### Finding a volume per atom match among crystals of space group R-3m

Goal: among 11 crystals of space group R-3m, find one with a volume per atom of 21.1 Å³, within 0.5 Å³. Volume per atom is calculated one candidate at a time with LDA in SIESTA. Mean atomic mass, already available, per candidate:

| candidate | mean atomic mass (u) |
|---|---|
| Pt3Te4 | 156.52 |
| CaHfN2 | 61.65 |
| As | 74.92 |
| Zr2SeN | 68.86 |
| In2S3 | 65.16 |
| In2Se3 | 93.31 |
| WMo | 139.90 |
| SiP | 29.53 |
| ScNbC2 | 40.47 |
| GaSbN2 | 54.87 |
| In2Te3 | 122.49 |

For crystals of space group R-3m, a higher mean atomic mass has mostly gone with a larger volume per atom in earlier results. That trend steers the selection. First candidate: Zr2SeN. Volume per atom: 15.5 Å³. Result too low. Next candidate In2Te3, mean atomic mass 122.49 u, higher than before. Result 29.1 Å³. The last two points, joined by a straight line, reach the target at mean atomic mass ≈ 90.94 u. Next In2Se3 (93.31 u): 24.4 Å³. Linear estimate: mean atomic mass near 72.82 u. As, at 74.92 u, is nearest among those left and gives 21.3 Å³. This crystal is the one the search was looking for.